**Screening crystals that contain gallium for a chosen minimum direct gap**

Which of 15 crystals that contain gallium has a minimum direct gap of 3.00 eV, within 0.10 eV? To answer this, we calculate the minimum direct gap of one candidate after another with LDA in VASP. The table below lists the mean nearest-neighbour distance of the candidates, as obtained in earlier calculations.

| candidate | structure | mean nearest-neighbour distance (Å) |
|---|---|---|
| YAlGa2N4 | Pm | 1.927 |
| AlGa2N3 | P-3m1 | 2.057 |
| Al3Ga3As5P | P3m1 | 2.414 |
| ScAlGa2N4 | Pm | 1.915 |
| TaGaO4 | P1 | 1.836 |
| Al3GaB2N6 | P3m1 | 1.716 |
| Ba3TaGa3Si2O14 | P321 | 1.849 |
| Ga3AlAs4 | P-43m | 2.434 |
| Ga4AsP3 | P-4m2 | 2.352 |
| CsRbGa2BrCl5 | Imm2 | 2.653 |
| Sc2AlGa2N5 | R3m | 2.116 |
| Al4GaP5 | Imm2 | 2.351 |
| Al2GaSb3 | Imm2 | 2.636 |
| Al2GaSb2As | Imm2 | 2.513 |
| Al2GaInP4 | P3m1 | 2.371 |

The choice is guided by a tendency seen in earlier results for crystals that contain gallium: a larger mean nearest-neighbour distance mostly goes with a smaller minimum direct gap. We begin with TaGaO4, for which the calculation gives 3.98 eV. As the result is too high, we proceed to Sc2AlGa2N5, whose mean nearest-neighbour distance of 2.116 Å is larger. The calculation gives 1.27 eV. The last two results suggest, on a straight line, a mean nearest-neighbour distance of about 1.937 Å. We therefore calculate YAlGa2N4, whose mean nearest-neighbour distance of 1.927 Å is the closest remaining, and obtain 2.23 eV. As the result is too low, we proceed to Ba3TaGa3Si2O14, whose mean nearest-neighbour distance of 1.849 Å is smaller. The calculation gives 4.02 eV. A linear estimate from the last two results places the target near a mean nearest-neighbour distance of 1.893 Å. The closest remaining candidate is ScAlGa2N4, with 1.915 Å. It yields 2.98 eV. This crystal is therefore the one sought, and the search ends here.